The task is to find, among 9 crystals of space group R32, a crystal whose band gap is 4.2 eV, allowing a deviation of 0.2 eV. We calculate the candidates one after another with r2SCAN in GPAW. Before we begin, it is helpful to see the formation energy of each candidate. The values in the table come from earlier calculations.

```json
[
  {"candidate": "BaTiAl2O6", "formation energy (eV/atom)": -2.895},
  {"candidate": "SrAl2B2Se7", "formation energy (eV/atom)": -0.748},
  {"candidate": "CaTiAl2O6", "formation energy (eV/atom)": -3.113},
  {"candidate": "Hf3Ti3N4", "formation energy (eV/atom)": -1.532},
  {"candidate": "Hf3Mo3Sn2", "formation energy (eV/atom)": -0.149},
  {"candidate": "HgGeO3", "formation energy (eV/atom)": -1.071},
  {"candidate": "SrAl2B2O7", "formation energy (eV/atom)": -3.044},
  {"candidate": "CaHfAl2O6", "formation energy (eV/atom)": -3.312},
  {"candidate": "SrHfAl2O6", "formation energy (eV/atom)": -3.247}
]
```

For crystals of space group R32, earlier results suggest a simple rule: where the formation energy is higher, the band gap is mostly smaller. We let this rule guide the search.

Our starting candidate is SrAl2B2Se7, whose band gap is found to be 2.3 eV. The result lies below the target. We therefore turn to Hf3Ti3N4, which has a lower formation energy of -1.532 eV/atom, and obtain 0.0 eV. This is a step in the wrong direction, although the rule of thumb suggested otherwise. The formation energy is clearly not all that counts, as the case of Hf3Ti3N4 shows. We are below the target, so we look for a lower formation energy. The choice falls on SrHfAl2O6, with -3.247 eV/atom, which gives 4.3 eV. This crystal meets the target within the tolerance, which concludes the search.